### Setting the effective electron mass of GeSnO2 (Cmc2_1) by adjustment of the pressure

For GeSnO2 (Cmc2_1), the aim is an effective electron mass of 0.345 mₑ, within 0.006 mₑ, and the quantity to be varied is the pressure. The calculations were carried out at the rev-vdW-DF2 level in VASP 6.6.1. Calculations are, however, available only at 0, 1.5, 3 and 4.5 GPa, so the answer must be drawn from these settings alone.

We begin at 0 GPa, which gives 0.444 mₑ. 1.5 GPa is taken next, because the first run, made at the outermost setting, returned a value that was too high and so left only one direction open. The value at 1.5 GPa is 0.375 mₑ. The direction was correct and the distance insufficient. A run at 3 GPa, further along, gives 0.344 mₑ. As this is within the tolerance of the target, the search is complete, having required three runs in all.